**Searching among crystals of space group P3m1 for a crystal with a chosen minimum direct gap**

Among 12 crystals of space group P3m1, one with a minimum direct gap of 0.58 eV within 0.08 eV is sought. The calculations use HSE06 in VASP, one candidate at a time. All structures come from an earlier relaxation with PBEsol. Known values of mean atomic mass for the candidates are collected below.

```
candidate	mean atomic mass (u)
MgHg2Te3	135
Au2BrCl	127
Sc2InN3	41
CaGeBH	31
MgZn2Te3	90
MgZnSe2	62
AlB3P2N2	19
ZnCdTe2	108
BeHgS2	68
Zn2NCl	45
Ag2BrCl	83
MgSnPbSe3	98
```

Guiding the choice is a rule from earlier results for crystals of space group P3m1: as mean atomic mass rises, minimum direct gap mostly falls.

1. A first calculation on MgZn2Te3 yields 2.30 eV.
2. Since the result is too high, MgHg2Te3 is chosen next for its higher mean atomic mass of 135 u, and it gives 0.60 eV.

Being within the tolerance, this crystal concludes the search.